We screen 12 crystals that contain gallium for a shear modulus of 53.4 GPa, with a tolerance of 2.0 GPa. Each calculation uses PBE in GPAW 26.7.0 and treats a single candidate.

The table gives the volume per atom of the candidates, taken from earlier calculations.

```
candidate   structure  volume per atom (Å³)
GaRu        CsCl type                 13.90
AlGa2Sb3        I-4m2                 30.01
YGa2           P6/mmm                 21.25
AlGaInAs3        P3m1                 25.60
MnGaFePt        F-43m                 13.42
NaGaCd2         F-43m                 22.35
Ga2InSb3       P6_3mc                 31.98
Al2GaAsP2       I-4m2                 21.91
Li2LaGa       Heusler                 20.64
YGaN2           P-4m2                 15.09
AlGaAg2Te4        I-4                 31.41
Cs2RbGaF6       Fm-3m                 20.43
```

Previous results on crystals that contain gallium indicate that the shear modulus is mostly lower where the volume per atom is larger. The search relies on this trend.

1. The first candidate is YGa2. Its shear modulus comes out as 50.2 GPa.
2. This falls short of the target. The next candidate has a smaller volume per atom. We choose Cs2RbGaF6, with 20.43 Å³, which yields 13.4 GPa.
3. Cs2RbGaF6 does not follow the trend. Its result moves away from the target, so the volume per atom is not the sole guide. The search goes on. Since the value is below the target, we try MnGaFePt, with a smaller volume per atom of 13.42 Å³. This gives 53.0 GPa.

The target, 53.4 GPa, is thus met by this crystal. In total the search took three runs.